Which of 11 films that contain magnesium has an ionisation energy of 5.475 eV, to within 0.050 eV? We calculate the ionisation energy with PBEsol in VASP, one candidate at a time. The band gap of each candidate is known from earlier calculations and is listed below.

```
candidate         crystal structure    film  band gap (eV)
MgZn2CdS4(11-20)                R3m   7.8 Å          2.375
MgSiN2(010)                  Pna2_1   6.5 Å          2.673
Mg2HgTe2Se(100)                Imm2   9.0 Å          1.485
MgSn2O5(001)                   Cmcm   5.1 Å          0.205
MgZn3S4(100)                 Pmn2_1   3.8 Å          3.191
MgCdHgTe3(010)                 Imm2   6.9 Å          1.353
Mg3Br4F2(100)                I4/mmm  15.4 Å          3.466
Mg2SnO4(100)                   Pbam   7.8 Å          1.740
MgSe(10-10)                wurtzite  11.0 Å          2.589
NaMgSb(001)                  P4/nmm   7.6 Å          1.290
MgHg2S3(11-20)                 P3m1   4.1 Å          1.828
```

In earlier results for films that contain magnesium, candidates with a larger band gap have mostly had a higher ionisation energy, which points the search in a useful direction.

The search begins with Mg2SnO4(100), which gives 6.540 eV. The value exceeds the target, so we turn to a crystal with a smaller band gap. For NaMgSb(001), at 1.290 eV, the result is 3.189 eV. From a straight line through the last two results, the target should lie at a band gap of about 1.597 eV. Among the remaining crystals, Mg2HgTe2Se(100) is closest with 1.485 eV. Its result is 5.494 eV. That matches 5.475 eV within the tolerance, so this crystal is the one sought, found after three runs.